For TaNbN (P3m1), the uniaxial stress depends on the strain along [0001] under uniaxial stress. Runs with PBEsol in VASP 6.6.1 find the strain along [0001] under uniaxial stress that gives -1.56 GPa, within 0.30 GPa. The available settings are -1, -0.5, +0.5 and +1 %. No other setting can be run.

First run at +0.5 %. Result: 1.59 GPa.
The value is too high. We know that more stretching needs more tensile stress. So we move to -1 %. The result is -3.17 GPa.
From the last two runs, a straight line puts the target at about -0.49 %. At -0.5 %, the closest setting, the run gives -1.58 GPa.
This matches -1.56 GPa within the tolerance. The search stops after three runs.